# Tuning the density of Ti2PBr (P-6m2) by biaxial strain in the (0001) plane

Calculations with PBE, carried out in VASP, are used to find the biaxial strain in the (0001) plane that brings the density of Ti2PBr (P-6m2) to 4.879 g/cm³, within 0.010 g/cm³. The data cover the settings -1, 0, +1 and +2 % and no others.

A first calculation at 0 % returns 5.016 g/cm³.

So far the result is too high, and stretching a crystal usually lowers its density. The search therefore moves to +2 %, which gives 4.875 g/cm³.

With that, the result lies within the tolerance, and the search stops after two runs.

For exactly 4.879 g/cm³, interpolating between runs gives a setting of about +1.94 %.